## Searching crystals that contain sodium for a wanted mean nearest-neighbour distance

The target was a mean nearest-neighbour distance of 3.11 Å, within 0.04 Å. The candidates were 11 crystals that contain sodium. I calculated one at a time, with MACE-MPA-0 in MACE 0.3.16. The mean atomic mass is already known for every candidate. Here it is:

| candidate | structure | mean atomic mass (u) |
|---|---|---|
| Na2SnBiAsS6 | P3 | 58.27 |
| NaCuSe | P4/nmm | 55.17 |
| NaNbO3 | cubic perovskite | 32.78 |
| NaLiTaNbO6 | C2 | 39.98 |
| NaNO2 | Imm2 | 17.25 |
| NaLaTi2Se6 | P4/mmm | 73.15 |
| NaInSO | Pmm2 | 46.47 |
| Na3CuI4 | R-3m | 80.01 |
| Na4Tl2SeC | R-3m | 73.96 |
| NaLiSc2Hf4O12 | Pm | 51.29 |
| NaMg14Nb | P-6m2 | 28.51 |

Earlier results help here. For crystals that contain sodium, those with a higher mean atomic mass mostly show a larger mean nearest-neighbour distance. So the mean atomic mass guides the search. NaLiSc2Hf4O12 came first, with a result of 2.06 Å. The value was too low, so the next candidate needed a higher mean atomic mass. Na3CuI4 has 80.01 u. Its result was 3.12 Å. This one fits, so I stopped here.